The aim was to identify which of 9 crystals of three elements had a bulk modulus of 60.05 GPa within 0.80 GPa. Candidates were calculated one after the other with Stillinger-Weber in LAMMPS 22 Jul 2025. The volume per atom of each candidate, known from earlier calculations, is listed below.

| candidate | structure | volume per atom (Å³) |
|---|---|---|
| Cd3Hg2Te5 | R3m | 33.9 |
| Cd6Te5S | P-4m2 | 32.3 |
| Hg4SeS3 | Cm | 25.8 |
| ZnCd6S7 | I-4m2 | 24.0 |
| Cd2SeS | Pmn2_1 | 26.2 |
| Cd6Te5Se | Cm | 32.9 |
| Cd3HgSe4 | P-43m | 27.8 |
| ZnCd2S3 | I-4m2 | 23.0 |
| Zn5CdTe6 | P3m1 | 29.3 |

For crystals of three elements, earlier results indicated that the bulk modulus was mostly lower when the volume per atom was larger. The choice of candidates followed this trend.

The calculation for Cd3HgSe4, the first candidate, yielded 53.05 GPa. To raise the result, we selected ZnCd6S7, whose volume per atom of 24.0 Å³ was smaller, and obtained 64.27 GPa. The last two results, joined by a straight line, pointed to a volume per atom of about 25.4 Å³. Among those left, Hg4SeS3 was closest at 25.8 Å³, and it gave 63.84 GPa. The value lay above the target, and the search moved to a larger volume per atom. The candidate Cd2SeS, with a volume per atom of 26.2 Å³, gave 57.19 GPa. The interval from 25.8 Å³ to 26.2 Å³ in volume per atom was indicated by the results and the search rule as the location of the wanted crystal. No untried candidate lay within it, so the search was closed. The closest computed value was that of Cd2SeS, 57.19 GPa.